Search for a target formation energy among crystals that contain titanium

The aim is to find, among 13 crystals that contain titanium, one with a formation energy of -0.9799 eV/atom to within 0.0400 eV/atom. Candidates are calculated one after another using rev-vdW-DF2 in Quantum ESPRESSO 7.5. Listed below is the mean atomic mass of each candidate, known before the search.

| candidate | structure | mean atomic mass (u) |
|---|---|---|
| TiMo3S8 | P-6m2 | 49.3 |
| TiTa2Sn2Se10 | P3m1 | 95.8 |
| Ti2TeSe3 | P3m1 | 76.7 |
| Ti4Te3SeC2 | Amm2 | 67.7 |
| ZrTi2Sn2Se10 | C2/m | 80.9 |
| TiW2SnS8 | P-6m2 | 65.9 |
| Ti3MoSe6S2 | P3m1 | 64.8 |
| HfTiTeSe3 | P2_1/m | 98.5 |
| TiMoTe4 | P-6m2 | 109.0 |
| Ti3Se5S | P3m1 | 63.4 |
| TiWMo2Te8 | P3m1 | 120.4 |
| TiNbS4 | P-6m2 | 44.8 |
| TiReTe4 | P-6m2 | 124.1 |

Among crystals that contain titanium, a higher mean atomic mass has mostly gone with a higher formation energy in earlier results. The choice of candidate follows this.

As a starting point, TiMo3S8 is calculated, giving a formation energy of -1.1002 eV/atom. A higher mean atomic mass is needed after this low result, and Ti3MoSe6S2, at 64.8 u, is calculated next, giving -1.0008 eV/atom. In total two runs were needed to find the crystal that was looked for.